This section finds the biaxial strain in the (001) plane that gives Ba2SrTi3O9 (Cmmm) a density of 5.68 g/cm³. The tolerance is 0.02 g/cm³. r2SCAN calculations in VASP 6.6.1 are used. The available settings are -2, -1, 0, +1 and +2 %. No other settings can be run.

At 0 %, the first run gives 5.75 g/cm³. The current result is too high. It is known that stretching a crystal usually lowers its density. This points to +2 %, which gives 5.60 g/cm³. A linear estimate from the last two runs puts the target near +0.9 %. We run at +1 %, the closest setting, and get 5.67 g/cm³. This lies within the tolerance. The search stops here, after three runs.